# Search over strain along [11-20] under uniaxial stress for a target transverse strain in Cu3AuSn4 (P-3m1)

At which strain along [11-20] under uniaxial stress does the transverse strain of Cu3AuSn4 (P-3m1) come to 0.37 %, to within 0.04 %? Calculations with r2SCAN in VASP are used to answer this. Calculations are available only at the following settings: -1, -0.5, +0.5 and +1 %.

The initial setting is -0.5 %, and the corresponding result is 0.20 %.

So far the result is too low. It is known that a crystal that is stretched in one direction usually shrinks across it. The search therefore moves to -1 %, which yields 0.38 %.

This is close enough to the target of 0.37 % to satisfy the tolerance. The search therefore ends, having required two runs.

If the runs are interpolated, a value of precisely 0.37 % corresponds to a setting of approximately -0.972 %.